This search looks for a crystal with a formation energy of −1.06 eV/atom, within 0.08 eV/atom, among 11 crystals that contain magnesium. Each candidate is calculated separately with SevenNet-l3i5 as implemented in SevenNet. Earlier calculations give the following values of volume per atom for the candidates.

```
candidate          volume per atom (Å³)
MgCdSn2O6 (R3)                    12.60
CaMgSi2O6 (C2/c)                  11.41
MgCd2N2 (I4/mmm)                  15.68
MgSnBi2 (R3m)                     39.79
MgS (P6_3mc)                      23.14
Mg2CuO3 (Immm)                     9.65
Mg4SiGe (P4/mmm)                  21.67
Mg4Hf2SiGeN8 (P1)                 12.98
Y4MgScFe2 (R-3m)                  23.52
MgBeSi2As4 (I-4)                  21.64
Mg11Co2 (I-43m)                   19.50
```

Within crystals that contain magnesium, earlier results associate a larger volume per atom mostly with a higher formation energy, which guides the choice.

1. The first candidate is Mg4SiGe, with a calculated formation energy of −0.19 eV/atom.
2. With the value too high, the next choice is MgCd2N2, whose volume per atom of 15.68 Å³ is smaller. The calculation gives 0.35 eV/atom.
3. The result for MgCd2N2 moved away from the target, contrary to the rule of thumb, so the volume per atom alone does not determine the outcome. The search continues. Since the value exceeds the target, the search moves to a smaller volume per atom and takes Mg2CuO3 (9.65 Å³). Its result is −1.91 eV/atom.
4. From the last two results, a linear estimate locates the target at a volume per atom of about 11.92 Å³. CaMgSi2O6, at 11.41 Å³, is the closest candidate left and gives −2.93 eV/atom.
5. Contrary to expectation from the volume per atom, the result for CaMgSi2O6 is further from the target. The search proceeds with the remaining candidates. With the value too low, the next choice is Mg4Hf2SiGeN8, whose volume per atom of 12.98 Å³ is larger. The calculation gives −1.06 eV/atom.

This meets the target: Mg4Hf2SiGeN8 gives −1.06 eV/atom, after five runs.